Question: which of 10 crystals that contain arsenic reaches an elastic constant C13 of 39.93 GPa, to within 1.00 GPa? Candidates are run one after another with SevenNet-0 in SevenNet 0.13.0. The mean nearest-neighbour distance of every candidate is already known from earlier calculations:

```
candidate,structure,mean nearest-neighbour distance (Å)
AlTlAsP,P3m1,2.509
SrMnNiAs2,I-4m2,2.567
In5As4P,I-4,2.629
Li2Fe2AsP,P4mm,2.392
GaInBAs3,P3m1,2.341
GaBAs2,I-42d,2.205
Al3GaSb2As2,P3m1,2.528
LaMnAs,P4/nmm,2.734
LuMn2AlAs,I4mm,2.522
MgGeAs2,I-42d,2.514
```

Earlier results for crystals that contain arsenic show that those with a larger mean nearest-neighbour distance mostly have a lower elastic constant C13. This helps decide which candidate to try next.

We start with Li2Fe2AsP, which gives 43.04 GPa. Too high. We move to a larger mean nearest-neighbour distance and try AlTlAsP (2.509 Å), which gives 42.26 GPa. The result is above the target, so the next candidate should have a larger mean nearest-neighbour distance. Al3GaSb2As2, with 2.528 Å, comes out at 35.07 GPa. Too low. We move to a smaller mean nearest-neighbour distance and try MgGeAs2 (2.514 Å), which gives 39.76 GPa. That matches the target of 39.93 GPa, so the search ends here.